Choosing among films that contain sulfur by their ionisation energies

Problem: find a crystal among 11 films that contain sulfur with an ionisation energy of 4.7 eV, within 0.1 eV. Method: calculate the ionisation energy with LDA in VASP 6.6.1, candidate by candidate. The band gap of the candidates, from earlier calculations, is as follows.

| candidate | crystal structure | film | band gap (eV) |
|---|---|---|---|
| Hg2TeS(11-20) | R3m | 8.7 Å | 0.61 |
| ZrSO(001) | P2_13 | 11.3 Å | 1.83 |
| LiAgS(100) | Cmcm | 4.5 Å | 2.27 |
| Pb3TeSeS(11-20) | P3m1 | 4.3 Å | 1.41 |
| Zr2TeSO2(100) | P2_1 | 17.4 Å | 0.96 |
| AlInS3(10-10) | P6_3/mmc | 13.5 Å | 0.76 |
| CdHgTeS(11-20) | P3m1 | 4.3 Å | 1.79 |
| Ga2S3(110) | Imm2 | 13.7 Å | 2.15 |
| Pb2SeS(11-20) | R3m | 6.3 Å | 0.39 |
| PdS2(010) | Pbca | 5.6 Å | 0.61 |
| Mg2SeS(11-20) | R3m | 10.1 Å | 2.83 |

For films that contain sulfur, earlier results show that band gap and ionisation energy mostly rise together: a larger band gap usually means a higher ionisation energy. The choice follows from this. Our first choice is Zr2TeSO2(100), and its ionisation energy is 5.5 eV. Since the value is too high, we choose Pb2SeS(11-20), whose band gap is smaller, at 0.39 eV. Its result is 4.7 eV. No further crystals need to be checked, since this one is within the tolerance of the target.